The question is at which pressure the lattice parameter c of Hf4WSi5 (R-3m) reaches 44.444 Å, within 0.060 Å. Calculations with r2SCAN in VASP answer it. Calculations can be performed at 0, 3, 6, 9 and 12 GPa and at no other setting.

A first run at 0 GPa gives 45.574 Å. The last result was too high. It follows from physics that pressure usually shortens the lattice parameters. The search accordingly proceeds to 3 GPa. The run gives 45.258 Å.

The last two results define a straight line. It meets the target near 10.7 GPa. The next run is at 12 GPa, the nearest available setting, and gives 44.472 Å. This lies within the tolerance. The search ends after three runs.

All runs from this protocol are collected in the following table. They appear in the order of execution.

```
pressure (GPa)   c (Å)
0               45.574
3               45.258
12              44.472
```